For C (diamond), the isotropic strain is sought at which a volume per atom of 5.48 Å³ is obtained, with a tolerance of 0.02 Å³. All runs were carried out with r2SCAN in the unnamed plane-wave code. The settings accessible to the calculations are restricted to -3, -2.5, -2, -1.5, -1, -0.5 and 0 %.

A first run at 0 % gives 5.64 Å³.

It is known that a stretched lattice has more volume per atom. With the value so far too high, -1.5 % was therefore calculated next, giving 5.39 Å³.

Assuming a linear dependence between the last two points, the target would be reached at about -0.96 %. At -1 %, the nearest setting available, 5.47 Å³ is obtained.

Since the deviation from 5.48 Å³ is within the tolerance, this setting was accepted and the search was terminated after three runs.

In the following table, every run described above is reported in the order of execution.

| strain (%) | volume per atom (Å³) |
|---|---|
| 0 | 5.64 |
| -1.5 | 5.39 |
| -1 | 5.47 |